Searching crystals of space group R3m that contain platinum for a target density of states near the Fermi level

Target: a density of states near the Fermi level of 1.169 states/eV per atom, within 0.030 states/eV per atom. Candidates: 12 crystals of space group R3m that contain platinum. Method: PBEsol in Quantum ESPRESSO, one candidate per run. The volume per atom of every candidate is known from earlier calculations:

| candidate | volume per atom (Å³) |
|---|---|
| CoCuPt2 | 13.236 |
| SrZrPt2Bi2 | 25.171 |
| AlCoPt2 | 13.597 |
| Co2Ni2Pt | 11.625 |
| NiPtTe2 | 20.864 |
| ZnPtAs2 | 21.558 |
| CoNiPt2 | 13.041 |
| Al2Cu2Pt | 13.585 |
| PdPtTe2 | 22.336 |
| CoCu2Pt | 12.299 |
| Cu2PtIr | 13.146 |
| Cu2AgPt | 13.712 |

Within crystals of space group R3m that contain platinum, earlier results indicate that the density of states near the Fermi level is mostly lower where the volume per atom is larger. This guides which candidate comes next.

For Cu2PtIr, the first candidate, the density of states near the Fermi level comes out as 0.936 states/eV per atom.

Since the result lies below the target, Co2Ni2Pt comes next, with a smaller volume per atom of 11.625 Å³. Its value is 1.170 states/eV per atom.

The search ends here. This crystal meets the target of 1.169 states/eV per atom.